The task is to find the biaxial strain in the (0001) plane at which YAlO3 (R32) has a mean nearest-neighbour distance of 1.993 Å, within 0.002 Å. The calculations use r2SCAN in VASP. The available settings are limited to -2, -1, 0, +1 and +2 %.

The first run, at 0 %, gives 2.006 Å. So far the value is too high. It is known that stretching a crystal usually moves its atoms apart. This points to −2 % as the next setting. The result is 1.990 Å. The target lies somewhere between the runs at −2 % and 0 %. Next comes a run at −1 %, which gives 1.998 Å. Neither −2 % nor −1 % gives a result within the tolerance. They are neighbours, and 1.993 Å lies between their results. The nearest is −2 %, with 1.990 Å. A straight line between the two reaches the target at about −1.6 %.

The table lists each run described above, in order.

\begin{tabular}{lr}
\hline
strain (\%) & mean nearest-neighbour distance (Å) \\
\hline
0 & 2.006 \\
-2 & 1.990 \\
-1 & 1.998 \\
\hline
\end{tabular}